## Screening tin-doped crystals by substitution energy

The question: which of 9 tin-doped crystals has a substitution energy of 2.7 eV, within 0.1 eV? The substitution energy is calculated with r2SCAN+rVV10 in the unnamed plane-wave code, one candidate at a time. Earlier calculations give the distance to the site's neighbours of each candidate. The table lists these values.

\begin{tabular}{lrrr}
\hline
candidate & crystal structure & defect & mean distance to neighbours (Å) \\
\hline
ScAl2In3N6 & P31m & Sn-doped, cell of 36 atoms & 2.0717 \\
PbSb2O6 & P-31m & Sn-doped, cell of 54 atoms & 2.0644 \\
ZrP2S6 & P4\_2/m & Sn-doped, cell of 36 atoms & 2.4125 \\
InAg3 & Cu3Au type & Sn-doped, cell of 32 atoms & 2.9535 \\
Bi4Sb2Te9 & C2/m & Sn-doped, cell of 30 atoms & 3.1026 \\
SiN2 & Pa-3 & Sn-doped, cell of 48 atoms & 2.0699 \\
ZnS & P6\_3mc & Sn-doped, cell of 32 atoms & 2.6822 \\
Al6Ge5 & R-3c & Sn-doped, cell of 44 atoms & 2.7668 \\
FeSi & CsCl type & Sn-doped, cell of 32 atoms & 2.4588 \\
\hline
\end{tabular}

The trend holds within tin-doped crystals. Earlier results link a larger distance to the site's neighbours to a lower substitution energy in most cases. So the distance to the site's neighbours guides the choice.

1. Starting with Sn-doped SiN2, we obtain 4.8 eV.
2. Above the target, so we move to a larger distance to the site's neighbours. Sn-doped ZnS (2.6822 Å) yields 2.7 eV.

That crystal meets the target of 2.7 eV. The search ends after two runs.